Which of 11 crystals of four elements had a mean nearest-neighbour distance of 2.020 Å, within 0.040 Å? We calculated one candidate after another with PBEsol in VASP.

The known mean atomic mass of all candidates is given below.

```
candidate,structure,mean atomic mass (u)
SbAsTe2Se,C2,106.2
GaCuHg2S4,I-42m,82.8
Cs2AgBiCl6,Fm-3m,79.5
NaLiB2O4,Pc,14.4
YCu3Bi2O6,C2/m,66.1
MgZnAgPb,F-43m,101.2
Mg3ScGaO6,R3m,25.8
Co2PtRuSi8,Pmmm,53.2
MgInTe2I,P2/m,104.2
TiTaAlW,F-43m,109.9
Ti2Pb2P3F3,Pmmm,66.0
```

Earlier results for crystals of four elements showed that those with a higher mean atomic mass mostly had a larger mean nearest-neighbour distance, and this guided the choice.

1. First, Ti2Pb2P3F3 was calculated and gave 2.330 Å.
2. This was too high, so the next candidate had a lower mean atomic mass: Co2PtRuSi8, at 53.2 u. It gave 2.325 Å.
3. Since the result was too high, we chose Mg3ScGaO6, with a lower mean atomic mass of 25.8 u. It gave 1.967 Å.

The search closed after three runs without a result. Judged by the values obtained and the rule guiding the search, the mean atomic mass sought lay between 25.8 u and 53.2 u. None of the candidates not yet computed fell within those limits. The closest value was 1.967 Å, for Mg3ScGaO6.